## Finding the shear strain between [11-20] and [0001] that gives MoP (WC type) its wanted mean nearest-neighbour distance

For MoP (WC type), we search for the shear strain between [11-20] and [0001] that brings the mean nearest-neighbour distance to 2.4169 Å, within 0.0020 Å. Each run uses r2SCAN in VASP 6.6.1. Only the settings 0, +1.2, +2.4 and +3.6 % are available for a run, and the search stays within them.

The search begins at 0 %, which gives 2.4538 Å. The search starts at the end of the available range, but the value there is too high. As a result, every remaining candidate lies on one side, and +2.4 % comes next. It yields 2.4292 Å.

A linear estimate from the last two runs puts the target near +3.6 %. We run the nearest available setting, +3.6 %, and obtain 2.4172 Å. This meets the target: at +3.6 %, the value is 2.4172 Å. In total, the search needs three runs.